# Which biaxial strain in the (11-20) plane sets the volume per atom of Li2TaNbO6 (R-3) to a given value

The aim is the biaxial strain in the (11-20) plane at which Li2TaNbO6 (R-3) has a volume per atom of 10.354 Å³ (tolerance 0.030 Å³). Runs were done with PET-MAD-S 1.6 in UPET. The setting can only take the values -4.5, -3, -1.5 and 0 %.

Starting at -3 % gives 10.122 Å³. The value so far is too low. Since stretching a crystal usually gives it more volume, the next setting to try is -1.5 %, which gives 10.344 Å³. That is close enough to 10.354 Å³ to be within the tolerance, so no further runs are needed.